To find the pressure that brings the density of H4CSN2 (P2_1/c) to 1.506 g/cm³ (within 0.020 g/cm³), I ran a series of r2SCAN+D4 calculations with the unnamed code. Only the following settings are available for the runs: 0, 2, 4 and 8 GPa.

I started at 8 GPa, which gives 1.792 g/cm³. The value so far is too high. Since pressure raises the density, the next setting to try is 4 GPa, and that gives 1.628 g/cm³.

Moving on in the same direction, to 2 GPa, gives 1.516 g/cm³. The result is within the tolerance around the target, which ends the search after three runs.